The question was which of 12 crystals that contain tantalum had a volume per atom of 14.032 Å³, within 0.400 Å³. We calculated the volume per atom one candidate at a time, with PBE in ABINIT.

The mean atomic mass did not need calculating. It was known for all candidates, as follows.

| candidate | mean atomic mass (u) |
|---|---|
| KTaS3 (cubic perovskite) | 63 |
| TaC (WC type) | 96 |
| ZrTa (P4/mmm) | 136 |
| TiTaSi2 (Cmmm) | 71 |
| TaNbMo (P3m1) | 123 |
| TaAlWC (R3m) | 101 |
| Li2TaNbO6 (P4mm) | 38 |
| Ba2LaTaO6 (P4/mmm) | 69 |
| TaP (WC type) | 106 |
| Ta2O5 (Pmmn) | 63 |
| TaV (CsCl type) | 116 |
| Ta2MoB6 (R-3m) | 58 |

For crystals that contain tantalum, earlier data linked mean atomic mass and volume per atom. A higher mean atomic mass mostly came with a larger volume per atom. That guided which candidate we tried.

We started with TaP. It gave 15.921 Å³.

This was too high. We picked TaC, with a lower mean atomic mass of 96 u. The result was 11.614 Å³.

A linear estimate placed the target at a mean atomic mass of about 102 u. Among the remaining crystals, TaAlWC was closest at 101 u. It came out at 14.244 Å³.

That was within the tolerance, so this crystal was the one sought. No more crystals were tried.